Finding a crystal with a chosen electron affinity among films that contain yttrium

The task is to find, among 9 films that contain yttrium, one whose electron affinity is 3.662 eV to within 0.090 eV. Each candidate is calculated in turn with LAK in VASP 6.6.1. The structures used here had already been relaxed with another method, PBEsol.

For each candidate, the band gap is known from previous calculations. We list these values first.

```
candidate	crystal structure	film	band gap (eV)
YScIn2N4(010)	–	9 Å, Y at the surface	1.69
LaYO3(11-20)	P3m1	7.6 Å	3.23
YInN2(001)	I4_1/amd	7.0 Å	0.23
YAl2N3(110)	Cmc2_1	15.0 Å	2.35
YOF(0001)	R-3m	18.8 Å	5.27
Y2ScAlO6(11-20)	P-6m2	5.3 Å	3.35
YSc4N5(110)	I4/m	10.2 Å	1.05
Na2YBiS4(11-20)	–	8 Å, Y at the surface	3.15
YHSe(11-20)	P-6m2	3.8 Å	1.54
```

Earlier results for films that contain yttrium suggest a trend: a larger band gap usually comes with a smaller electron affinity. The choice of candidates follows this trend.

For YOF(0001), our first candidate, the calculation gives 1.446 eV.

That is too low, so we turn to a crystal with a smaller band gap: YAl2N3(110), with 2.35 eV. It gives 1.581 eV.

We fell short, so next comes YInN2(001), whose band gap of 0.23 eV is smaller. Its result is 3.652 eV.

So this crystal fits the target within the tolerance, and we stop here.